Target: an in-plane stress of 13.53 GPa for SiGe2SnO8 (C2/m), with a tolerance of 1.00 GPa. We vary the biaxial strain in the (001) plane and calculate each case with rigid-ion Morse in LAMMPS. The available runs are at -3, -1.5, +1.5 and +3 % only.

Run one, at +1.5 %: 6.93 GPa.

The value so far is too low. Since more stretching needs more tensile stress, the next setting to try is +3 %, and it gives 12.99 GPa. That lands within the tolerance around the target 13.53 GPa, and we stop.